A search for estimated Vickers hardness among crystals of space group P31m

The aim is to find, among 13 crystals of space group P31m, one with an estimated Vickers hardness of 7.93 GPa, give or take 0.70 GPa. Candidates are calculated one by one with PBEsol in VASP.

From previous calculations, the bulk modulus of every candidate is known. The table lists them.

```
candidate      bulk modulus (GPa)
Al6P5N                         99
Al5GaN6                       200
Al5GaP2N4                     139
Ga5InAs6                       67
B6Sb5P                        115
Ga6As5N                        80
In6As5N                        64
AlGa3In2N6                    171
Si5SnC6                       206
Ga6AsN5                       154
Al3Ga3Sb2As3P                  67
Al5InP6                        83
B6SbP5                        157
```

The choice is guided by a trend seen earlier for crystals of space group P31m: those with a higher bulk modulus tend to have a higher estimated Vickers hardness.

1. First up is AlGa3In2N6, which gives 12.94 GPa.
2. That is too high, so a crystal with a lower bulk modulus is next: Al5GaP2N4, whose bulk modulus is 139 GPa. It gives 11.19 GPa.
3. A linear estimate from the last two results points to a bulk modulus of about 79 GPa. The closest remaining candidate is Ga6As5N (80 GPa), which gives 6.96 GPa.
4. Using a linear estimate, a bulk modulus of about 94 GPa should hit the target. The best match left is Al6P5N, with 99 GPa, and its result is 7.45 GPa.

That is a match, which ends the search after four runs.